# Tuning the transverse strain of Y2ScInN4 (C2/m) through the strain along [001] under uniaxial stress

Using CP2K and LDA, we look for the strain along [001] under uniaxial stress at which the calculated transverse strain of Y2ScInN4 (C2/m) equals -0.3 %, allowing a deviation of 0.1 %. The set of possible settings is fixed: runs can be made at -2.4, -1.2, +1.2 and +2.4 %, but not at any other value.

As a starting point we take -2.4 %, and the result is 0.6 %. Since the value is too high and a crystal that is stretched in one direction usually shrinks across it, there is no need to test settings on the other side. The next run, at -1.2 %, produces 0.3 %. The linear estimate based on the last two runs is about +1.2 %. Since +1.2 % is the nearest setting we have, we run there and find -0.3 %. Since the value now falls within the tolerance, no further runs are needed, and the search finishes after three runs.